Band gap as a criterion for choosing among crystals that contain germanium

The question considered here is which of 13 crystals that contain germanium has a band gap of 3.436 eV, within 0.100 eV. The band gap is calculated for one candidate at a time with WC in GPAW. Before these calculations, the structures were relaxed with a different method, PBEsol.

The following table gives the mean atomic mass of every candidate, which is available beforehand:

| candidate | structure | mean atomic mass (u) |
|---|---|---|
| MgGe2SnN4 | Cm | 43.04 |
| SiGe5Sn2Pb2 | C2 | 104.31 |
| PdPtGe2 | Pmc2_1 | 111.69 |
| GeO2 | P3_121 | 34.88 |
| GeTeO4 | Cmmm | 44.04 |
| SiGe | C2/c | 50.36 |
| Zn2GeSnO6 | R3 | 41.81 |
| ZnGeN2 | P3m1 | 41.51 |
| MgGeN2 | Pna2_1 | 31.24 |
| ZrHfGe2O8 | I-4 | 45.25 |
| GeBiSbS4 | I-4m2 | 75.94 |
| Ti3GeO8 | R3m | 28.69 |
| BaNi2GeAs | C2/m | 80.45 |

For crystals that contain germanium, previous results indicate that the band gap is mostly smaller where the mean atomic mass is higher. The choice of the next candidate is based on this trend.

Starting with SiGe5Sn2Pb2, one obtains a band gap of 0.000 eV. Being too low, this result points to a crystal with a lower mean atomic mass. The choice falls on MgGe2SnN4 (43.04 u), which yields 0.868 eV. A lower mean atomic mass is called for, as the last value was too low. For MgGeN2, with a mean atomic mass of 31.24 u, the calculation gives 2.789 eV. This is too low, so a crystal with a lower mean atomic mass is taken next: Ti3GeO8, whose mean atomic mass is 28.69 u. It gives 3.386 eV. This crystal is the one sought, and the search concludes after four runs.